# Adjusting the share of Ga replaced by Al until GaN (wurtzite) has the required lattice parameter a

Goal: find the share of Ga replaced by Al at which GaN (wurtzite) has a lattice parameter a of 3.11 Å (±0.01 Å). All runs used PBEsol in VASP. Runs are only available at 0, 12.5, 50, 75 and 100 %.

I started at 0 % and got 3.18 Å.

The value from the first run, at the edge of the available settings, is too high. That leaves one direction only, and 12.5 % gives 3.17 Å.

That moved the right way but too little. At 50 % I get 3.15 Å.

Correct direction, too small a step. Next run at 100 %: 3.11 Å.

This is within the tolerance, and the search is done.